The aim is to find the biaxial strain in the (0001) plane at which Zn3CdO4 (R3m) has a strain normal to the plane of 1.27 %, to within 0.10 %. Calculations use MACE-MPA-0+D3(BJ) in MACE 0.3.16. The available settings are -1.5, -0.75, +0.75 and +1.5 %. No other settings can be run.

The first run, at +1.5 %, gives -1.24 %.

The value so far is too low. Since a crystal that is stretched in a plane usually gets thinner across it, the next setting is -0.75 %. It gives 0.63 %.

A linear estimate from the last two runs puts the target near -1.52 %. We run at -1.5 %, the closest setting, and get 1.27 %.

The result meets the target of 1.27 % within the tolerance. The search ends after three runs.